# Screening crystals that contain tin for a target mean nearest-neighbour distance

The question was which of 13 crystals that contain tin had a mean nearest-neighbour distance of 1.69 Å, within 0.04 Å. The mean nearest-neighbour distance was calculated for one candidate at a time with RPBE in SIESTA.

The mean atomic mass of each candidate was already known and is listed in the following table.

| candidate | structure | mean atomic mass (u) |
|---|---|---|
| ZnCd3Sn2Se5S | P3m1 | 88.91 |
| SnSiO4 | C222_1 | 35.13 |
| SnO2 | P4_2/nmc | 50.24 |
| Si2GeSnO8 | Pmmm | 31.29 |
| Hf2SnO6 | C222 | 63.52 |
| Si2SnO6 | C222 | 30.10 |
| Ni3RuSn4 | R3 | 94.00 |
| Cu2HgSnS4 | I-4 | 71.83 |
| ZrGe2Sn | P-4m2 | 88.80 |
| Si3Sn | R3m | 50.74 |
| SiSn | Cm | 73.40 |
| ZrTiSn2O6 | Amm2 | 47.25 |
| Hf2Sn3O10 | R-3m | 58.21 |

The choice was guided by earlier results for crystals that contain tin, in which a higher mean atomic mass mostly went with a larger mean nearest-neighbour distance.

1. First, Hf2SnO6 was calculated, with a result of 1.96 Å.
2. The value exceeded the target, and ZrTiSn2O6, whose mean atomic mass of 47.25 u was lower, was calculated next. It gave 2.02 Å.
3. With ZrTiSn2O6, the value moved further from the target, against expectation. This indicated that other factors besides the mean atomic mass played a part, and the search continued. Since the result was too high, the next candidate was chosen with a lower mean atomic mass. This was Si2SnO6 (30.10 u), which gave 1.68 Å.

The search therefore ended with this crystal, which came within the tolerance of the target.